### Finding a crystal with a wanted phonon-limited resistivity at 300 K among crystals of two elements

Goal of this workflow: among 11 crystals of two elements, find one whose phonon-limited resistivity at 300 K is within 0.4 μΩ cm of 5.1 μΩ cm. The candidates are calculated one at a time in the unnamed plane-wave code at the PBEsol level. Earlier calculations give the Drude plasma energy of all candidates, collected in the following table.

```
candidate    structure  Drude plasma energy (eV)
TiW              Fd-3m                       7.2
RhRu            P4/nmm                       9.0
Al2Cu           I4/mcm                       8.8
AuSn2             R-3m                       7.4
MgCu2      cubic Laves                       7.5
Li3In2            R-3m                       5.4
Al4Cu             I4/m                       9.8
Cu2Rh             Immm                       5.6
PtRu3             Pmmm                       8.1
TaB2          I4_1/amd                       8.8
Ag3Sb            P-3m1                       8.1
```

The search draws on a trend seen in earlier results for crystals of two elements: a higher Drude plasma energy mostly comes with a lower phonon-limited resistivity at 300 K.

First up is Ag3Sb. The calculation gives a phonon-limited resistivity at 300 K of 9.5 μΩ cm.

That is too high, so we move to a crystal with a higher Drude plasma energy: RhRu, at 9.0 eV. It gives 8.0 μΩ cm.

The result is above the target. Next is Al4Cu, whose Drude plasma energy is higher at 9.8 eV, and it comes out at 5.1 μΩ cm.

This crystal meets the target within the tolerance. The search took three runs in total.